## Searching among crystals of space group R-3c for a prescribed elastic constant C44

To identify which of 9 crystals of space group R-3c reaches an elastic constant C44 of 70.2 GPa within 3.0 GPa, the elastic constant C44 is calculated candidate by candidate with PBEsol as implemented in VASP 6.6.1. The following table lists the candidates together with their formation energy, taken from earlier calculations.

| candidate | formation energy (eV/atom) |
|---|---|
| Sc2O3 | -3.627 |
| Al2O3 | -3.149 |
| LuBO3 | -3.141 |
| InF3 | -2.504 |
| AlH3 | -0.034 |
| CdGeO3 | -1.464 |
| Ca4PdSe6 | -1.457 |
| LiAsO3 | -1.387 |
| NaS3N | 0.025 |

Earlier results for crystals of space group R-3c show that those with a higher formation energy mostly have a lower elastic constant C44. This trend was used to guide the choice of candidates.

The search is begun with InF3, giving 37.5 GPa. The value is too low, and Sc2O3, having a lower formation energy of -3.627 eV/atom, is therefore examined. It gives 87.8 GPa. From a straight line through the last two points, the target is expected near a formation energy of -3.234 eV/atom. Among those remaining, Al2O3 (-3.149 eV/atom) is nearest, and its calculation gives 142.9 GPa. For Al2O3, the result departs from the target rather than approaching it, which shows that the formation energy does not fully determine the outcome. The search proceeds. To lower the result, a crystal with a higher formation energy is selected: LuBO3 (-3.141 eV/atom). Its calculation yields 69.3 GPa. This crystal meets the target within the tolerance and is thus the one being looked for.